Setting the band gap of GaInN2 (R-3m) through adjustment of the biaxial strain in the (0001) plane

This section determines, by PBEsol calculations in VASP, the biaxial strain in the (0001) plane that brings the band gap of GaInN2 (R-3m) to 0.504 eV with a tolerance of 0.008 eV. Calculations can be run only at the following settings: -3.6, -2.4, -1.2 and 0 %.

The search begins at -3.6 %, where the value is 0.660 eV. The first run was made at one end of the range of settings, and its value came out too high. Only settings on one side of it therefore remain, so -2.4 % was run next, giving 0.636 eV. Still short of the target, though heading the right way, so the next run goes on to -1.2 %. The result is 0.598 eV. Continuing in the same direction, since the last step did not go far enough, a run at 0 % gives 0.506 eV. That lies within tolerance of the target of 0.504 eV, and the search stops after four runs.

All runs discussed in this section are collected in the table below, in chronological order.

| strain (%) | band gap (eV) |
|---|---|
| -3.6 | 0.660 |
| -2.4 | 0.636 |
| -1.2 | 0.598 |
| 0 | 0.506 |